The task is set for CuCrO2 (C2/m). At which biaxial strain in the (001) plane does its volume per atom come to 10.643 Å³, within 0.010 Å³? Calculations with PBEsol in VASP 6.6.1 are used to answer this. Available settings: -0.5, 0, +0.5 and +1 %. No other settings can be run.

The search is started at +0.5 %. The result is 10.568 Å³.

+1 % is chosen next. The reason is that the current value is too low and stretching a crystal usually gives it more volume. The run at +1 % gives 10.641 Å³. With this, the tolerance is met after two runs. No further runs are made.